**Choosing the biaxial strain in the (001) plane at which InAs (zinc blende) attains a required mean nearest-neighbour distance**

For InAs (zinc blende), which biaxial strain in the (001) plane gives a mean nearest-neighbour distance of 2.6144 Å, within 0.0020 Å? We answer this with calculations in VASP, using PBEsol. Only the settings -4.5, -3, -1.5 and 0 % are available for calculation.

The first run, at 0 %, gives 2.6377 Å.
So far the result is too high. Given that stretching a crystal usually moves its atoms apart, the setting on the side indicated is -3 %, and it yields 2.6152 Å.
The result falls within the tolerance, so no further runs are needed. In all, two runs were made.